### Screening of crystals that contain aluminium for formation energy

The task is to identify which of 11 crystals that contain aluminium has a formation energy of -2.90 eV/atom, within 0.10 eV/atom. The formation energy is calculated for one candidate at a time with SevenNet-0+D3(BJ) in SevenNet.

The following table summarises the mean nearest-neighbour distance of the candidates, taken from earlier calculations.

| candidate | mean nearest-neighbour distance (Å) |
|---|---|
| Al2Ga2SbAs3 (R3m) | 2.47 |
| Al2AsP (R3m) | 2.38 |
| Al2GaInN4 (P-42m) | 1.95 |
| LaAlO3 (P3m1) | 2.05 |
| Al3Ga4As7 (P1) | 2.45 |
| AlIn6As6P (Cm) | 2.56 |
| AlGa3O6 (R3) | 1.92 |
| YAlO3 (R-3c) | 1.97 |
| NbAlO4 (P-4m2) | 1.92 |
| Sc3AlO6 (R3) | 1.98 |
| YScAl2O6 (P-3m1) | 1.92 |

For crystals that contain aluminium, earlier results indicate that the formation energy is mostly higher where the mean nearest-neighbour distance is larger. This trend is used to select the next candidate. The initial candidate is Al3Ga4As7, which gives -0.37 eV/atom. With the result too high, a candidate with a smaller mean nearest-neighbour distance is selected, namely YAlO3 at 1.97 Å. It yields -3.43 eV/atom. Using a linear estimate from the last two results, the target corresponds to a mean nearest-neighbour distance of about 2.05 Å. LaAlO3 is closest with 2.05 Å, and its calculation yields -2.89 eV/atom. This is the crystal that was sought, and the search ends.